Search among crystals that contain sulfur for a target band gap

The task is to find which of 10 crystals that contain sulfur has a band gap of 3.5 eV, to within 0.1 eV. The band gap is calculated for one candidate at a time with r2SCAN0 in VASP 6.6.1. Before these calculations, all structures had been relaxed using PBEsol. The mean atomic mass of each candidate is already known and is listed below.

| candidate | structure | mean atomic mass (u) |
|---|---|---|
| Sr4Te3S | Pm-3m | 96 |
| MgS | wurtzite | 28 |
| VTl3Se3S | R3m | 117 |
| Zn2Cd2TeSe2S | P3 | 84 |
| Pb4TeSeS2 | Cmmm | 137 |
| GeSeS | I2_12_12_1 | 61 |
| MnCdS2 | Cm | 58 |
| Cs2SiS4 | C2/m | 60 |
| CdHg4S5 | R3m | 108 |
| ZrS2 | Pca2_1 | 52 |

For crystals that contain sulfur, previous results indicate that the band gap is mostly smaller where the mean atomic mass is higher. The choice of the next candidate follows this trend. VTl3Se3S was calculated first and gives 3.0 eV. This is below the target, so a crystal with a lower mean atomic mass was chosen next: CdHg4S5, whose mean atomic mass is 108 u. It gives 1.5 eV. The result for CdHg4S5 moved away from the target, contrary to the rule of thumb, so the mean atomic mass is not the only factor at work. Next comes MnCdS2, chosen for its lower mean atomic mass of 58 u because the last result was too low, and it yields 3.9 eV. From the last two results, a linear estimate puts the target at a mean atomic mass of roughly 66 u. Among those left, GeSeS is nearest with 61 u. It yielded 3.5 eV. That matches the target of 3.5 eV, so this is the crystal being looked for.